Target: a mean nearest-neighbour distance of 2.22 Å, within 0.02 Å, among 16 crystals of space group Cmmm. Each candidate is calculated in turn using MACE-MPA-0 in MACE 0.3.16. Listed below is the mean atomic mass of each candidate, known beforehand.

```
candidate,mean atomic mass (u)
TiTaSe4,90.8
Lu2Co5RuB4,65.7
CeNi4Ge,74.6
TaBi2SbO8,70.7
ScNi2Pt3,124.6
VCoS4,39.7
BaNi2AsP,72.1
Mg5CdO6,27.5
Ti2NbN3,38.4
FeNi3,58.0
Ba2YCu4O8,49.7
Hf2Mo2CN,95.8
TiAl8CuRh2,44.4
AgRu3,102.8
Si3GeO8,23.7
ScAlGa2N4,33.4
```

In crystals of space group Cmmm, as earlier results show, a larger mean nearest-neighbour distance mostly accompanies a higher mean atomic mass. The search uses this as a guide.

Candidate one is AgRu3: 2.72 Å. That is too high. The next candidate has a lower mean atomic mass: TiAl8CuRh2 (44.4 u), which gives 2.57 Å. Too high, so the search moves to a lower mean atomic mass and takes Si3GeO8, with 23.7 u. The result is 1.79 Å. By a linear estimate, the target corresponds to a mean atomic mass of about 35.1 u. Of the remaining candidates, ScAlGa2N4 is closest at 33.4 u. Its result is 2.11 Å. A linear estimate from the last two results places the target near a mean atomic mass of 36.7 u. The closest remaining candidate is Ti2NbN3, at 38.4 u, which gives 2.12 Å. Too low, so the search moves to a higher mean atomic mass and takes VCoS4, with 39.7 u. The result is 2.23 Å. The search ends with this crystal, which meets the target after six runs.